Goal: a density of 4.670 g/cm³ for CuInS2 (I-42d), within 0.007 g/cm³, by tuning the biaxial strain in the (001) plane. Calculations: PBE in GPAW. I can only run the calculations at -2, -1, 0, +1 and +2 %.

The first run, at +1 %, gives 4.571 g/cm³. The current value is too low, and stretching a crystal usually lowers its density. That points me to 0 %, which came out at 4.603 g/cm³.

The linear estimate from the last two runs is about -2.1 %. I used -2 %, the closest setting, and got 4.673 g/cm³. That matches 4.670 g/cm³ within tolerance. Done.